# A search among indium-doped crystals for a given change in volume per atom

Goal: find, among 13 indium-doped crystals, a crystal whose change in volume per atom is within 0.100 % of 3.058 %. The change in volume per atom of each candidate is calculated separately with r2SCAN in the unnamed plane-wave code. For each candidate, the distance to the site's neighbours is known from earlier calculations:

```
candidate,crystal structure,defect,mean distance to neighbours (Å)
SiGe4SnN8,I-4,"In-doped, cell of 28 atoms",2.10
CaV2O5,Pmmn,"In-doped, cell of 32 atoms",1.96
HfTe2,Fd-3m,"In-doped, cell of 48 atoms",2.99
Si4GeSnC4,Cm,"In-doped, cell of 30 atoms",2.19
Ti2Ta2Si3Ge,Pm,"In-doped, cell of 32 atoms",2.81
SiGe9,I-4m2,"In-doped, cell of 50 atoms",2.58
Si3SnO8,Immm,"In-doped, cell of 48 atoms",2.05
Y2Al3SiSn,Cm,"In-doped, cell of 28 atoms",2.94
PtSi,Pnma,"In-doped, cell of 32 atoms",2.78
AgAu3,I4/mmm,"In-doped, cell of 32 atoms",2.93
Ga5As4P,Cm,"In-doped, cell of 30 atoms",2.59
TaGe2,P6_222,"In-doped, cell of 27 atoms",2.85
ReMoTe2S2,Imm2,"In-doped, cell of 24 atoms",2.65
```

Among indium-doped crystals, a larger distance to the site's neighbours has mostly gone with a smaller change in volume per atom in earlier results, and the search uses this as a guide.

We start with In-doped Ga5As4P: 1.552 %.

Since the value is below the target, the next candidate has a smaller distance to the site's neighbours: In-doped Si4GeSnC4 at 2.19 Å, giving 3.112 %.

This crystal fits the requirement within the tolerance, which completes the search after two runs.